This problem asks for the pressure that brings the volume per atom of AlGaBN3 (P3m1) to 9.100 Å³, within 0.020 Å³. Each run is a PET-MAD-S 1.6 calculation in UPET. Runs are possible at 0, 2.5, 5, 7.5 and 10 GPa, and at no intermediate or other setting.

The first run, at 7.5 GPa, gives 8.958 Å³. The result so far is too low, and since pressure lowers the volume per atom, the setting 2.5 GPa is the appropriate next step. It gives 9.138 Å³. As the target lies between the results at 2.5 GPa and 7.5 GPa, a setting between them, 5 GPa, is tried next. It gives 9.046 Å³. The target of 9.100 Å³ lies between the results for 2.5 GPa and 5 GPa, which are neighbouring settings, but neither result is within the tolerance. The closer of the two is 2.5 GPa, with 9.138 Å³. A straight line between the two results reaches the target at about 3.5 GPa.

The table below summarises every run described so far, arranged in the order of execution.

| pressure (GPa) | volume per atom (Å³) |
|---|---|
| 7.5 | 8.958 |
| 2.5 | 9.138 |
| 5 | 9.046 |